At what biaxial strain in its plane does MoSe2 (single layer) reach a band gap of 1.27 eV, within 0.01 eV? I addressed this with a series of PBEsol calculations in GPAW. Calculations can be carried out only at the following settings: 0, +1, +2 and +3 %.

I started the search at 0 %, which gave 1.57 eV. Starting from an extreme setting gave a value that was too high. With every remaining setting on one side, +2 % was tried next, and the result was 1.37 eV. A linear estimate from the last two runs places the target near +3.0 %. I therefore ran at +3 %, the closest setting available, and obtained 1.28 eV. With this value inside the tolerance, I stopped the search after three runs in total.